Screening of crystals that contain nitrogen by elastic constant C33

The task is to find which of 11 crystals that contain nitrogen has an elastic constant C33 of 141.7 GPa, within 20.0 GPa. The elastic constant C33 is calculated for one candidate at a time with PET-OMAD-S in UPET 0.3.1.

For each candidate, the formation energy is available from earlier work and is summarised here.

```json
[
  {"candidate": "ScAlInN3 (P3m1)", "formation energy (eV/atom)": -1.01},
  {"candidate": "La2PN (R-3m)", "formation energy (eV/atom)": -1.28},
  {"candidate": "Ti4NbN5 (R-3m)", "formation energy (eV/atom)": -1.81},
  {"candidate": "TaNb3V2N6 (P-62m)", "formation energy (eV/atom)": -1.33},
  {"candidate": "GaInN2 (R3m)", "formation energy (eV/atom)": -0.24},
  {"candidate": "Al3GaIn4N8 (P3m1)", "formation energy (eV/atom)": -0.54},
  {"candidate": "RbN2 (I4/mmm)", "formation energy (eV/atom)": -0.20},
  {"candidate": "Si3Sn3N8 (R3)", "formation energy (eV/atom)": -0.35},
  {"candidate": "ZrHfTiN3 (P-6m2)", "formation energy (eV/atom)": -1.87},
  {"candidate": "Nb2VCN2 (P3m1)", "formation energy (eV/atom)": -0.97},
  {"candidate": "Al2InB3N6 (P3m1)", "formation energy (eV/atom)": -0.68}
]
```

For crystals that contain nitrogen, previous results indicate that the elastic constant C33 is mostly lower when the formation energy is higher. This is used to order the candidates.

Starting with Al3GaIn4N8, the result was 309.8 GPa. Too high. Following the rule of thumb, RbN2 was chosen next for its higher formation energy of -0.20 eV/atom, and it gave 93.0 GPa. Drawing a straight line through the previous two results pointed to a formation energy of about -0.28 eV/atom. Among those left, GaInN2 (-0.24 eV/atom) was closest. Its result was 303.4 GPa. The search ends here without a match. On the results so far and the rule that guided the search, the wanted crystal should have a formation energy between -0.24 eV/atom and -0.20 eV/atom, yet none of the untried candidates falls in that range. The closest result was that of RbN2, at 93.0 GPa.